Calculations with PET-OMAD-S in UPET are made, one candidate after another, to find which of 13 crystals of space group Amm2 reaches a density of 5.16 g/cm³ within 0.30 g/cm³. The candidates, together with their known mean atomic mass, are as follows:

| candidate | mean atomic mass (u) |
|---|---|
| AlGa2In3N6 | 50 |
| ZrHf3N2 | 109 |
| Ba2TiSnO6 | 54 |
| CsK5S6 | 43 |
| Zr5HfAl2N2 | 72 |
| Ti3Zn4W3 | 96 |
| Ca4InAuN2 | 63 |
| La2Hg3Pt3 | 183 |
| Al4Sb3As | 69 |
| Ge3Sn3TeSe3S2 | 84 |
| Cd4Te3Se | 114 |
| IrMoO5 | 53 |
| MgZn2CdO4 | 41 |

Within crystals of space group Amm2, earlier calculations show that a higher density mostly accompanies a higher mean atomic mass. Candidates are chosen with this in mind.

Ba2TiSnO6 is calculated first and gives 6.62 g/cm³.

The value lies above the target. The search therefore turns to MgZn2CdO4, whose mean atomic mass of 41 u is lower, and obtains 5.13 g/cm³.

This crystal therefore meets the requirement, and the search ends.